## Which biaxial strain in the (0001) plane gives ZnSnO3 (R32) the wanted density

Here is how I found the biaxial strain in the (0001) plane at which ZnSnO3 (R32) has a density of 6.857 g/cm³, to within 0.020 g/cm³. All runs were done with PET-OMAD-S in UPET. The settings open to us are -2.4, -1.2, 0, +1.2 and +2.4 %, and no other values can be run.

At 0 %, the first calculation came out at 6.763 g/cm³. Since the value was too low and stretching a crystal usually lowers its density, the sensible next step was −2.4 %. It gave 6.933 g/cm³. A linear estimate from the last two runs gives roughly −1.3 %, and since −1.2 % is the nearest available setting, I ran that and obtained 6.848 g/cm³. Since this lies within the tolerance, the search was complete after three runs.